This search looked for a crystal among 12 crystals with the Heusler structure whose elastic constant C12 came to 177.5 GPa within 5.0 GPa, calculating each candidate in turn with PET-MAD-S 1.6 in UPET. Before the search, the mean nearest-neighbour distance of each candidate was known from earlier calculations. The values were these.

| candidate | mean nearest-neighbour distance (Å) |
|---|---|
| LiIn2Pd | 2.8399 |
| RuWMo2 | 2.7076 |
| Sc2ZnPd | 2.8631 |
| TiTaNb2 | 2.8543 |
| TaWMo2 | 2.7658 |
| Mg2AgSb | 3.0102 |
| LiIn2Pt | 2.8323 |
| AlRu2W | 2.6431 |
| LiAlAg2 | 2.7244 |
| Li2AlIn | 2.8194 |
| AgRu2W | 2.6722 |
| LaAlHg2 | 3.1489 |

For crystals with the Heusler structure, earlier results showed that the elastic constant C12 was mostly lower where the mean nearest-neighbour distance was larger. The search made use of this.

1. First, TiTaNb2 was calculated, giving 115.0 GPa.
2. Since the value was below the target, the search moved to a smaller mean nearest-neighbour distance with LiAlAg2, at 2.7244 Å, which gave 66.3 GPa.
3. The result for LiAlAg2 moved away from the target, against the rule of thumb, so the mean nearest-neighbour distance was not all that counted. The search went on. Since the value was below the target, the search moved to a smaller mean nearest-neighbour distance with AlRu2W, at 2.6431 Å, which gave 180.5 GPa.

This was the crystal that had been looked for, and the search ended.